Searching among crystals that contain copper for a prescribed mean nearest-neighbour distance

Which of 14 crystals that contain copper attains a mean nearest-neighbour distance of 1.94 Å, within a tolerance of 0.03 Å? Candidates are calculated in turn, at the PET-OMat-S+D3(BJ) level in UPET. For each candidate, the mean atomic mass is available beforehand, as shown below.

```
candidate,mean atomic mass (u)
Cu2HgSiTe4 (I-4),108.3
CuAgI2 (P2_1/m),106.3
ZnCu2GeSe4 (I-4),72.6
CdCu2SnS4 (I-42m),60.8
CoCu2SnS4 (Fmm2),54.1
MgCdCu4Si2Se8 (Pm),67.4
InCuO2 (R-3m),52.6
CdCu2SiTe4 (I-42m),97.2
ZnGaCuSe3 (Cm),72.6
ScAlCu2O4 (C2/m),32.9
CuAs2O4 (P4_2/mbc),39.6
K3Cr2CuO8 (P-3m1),29.5
Li3CuO3 (P4_2/mnm),18.9
Cu2ZnSnS4 (Pmn2_1),54.9
```

For crystals that contain copper, previous results indicate that the mean nearest-neighbour distance tends to be larger when the mean atomic mass is higher. This tendency informs which candidate is tried.

The first candidate is Cu2ZnSnS4, whose mean nearest-neighbour distance comes out at 2.30 Å. The next candidate, Li3CuO3, has a lower mean atomic mass, namely 18.9 u, since the last result was too high. Its value is 1.86 Å. Of the candidates not yet calculated, K3Cr2CuO8, with a mean atomic mass of 29.5 u, lies nearest to the linear estimate of 25.4 u. It gives 1.92 Å. This is the crystal that was looked for, and no further candidates need be examined.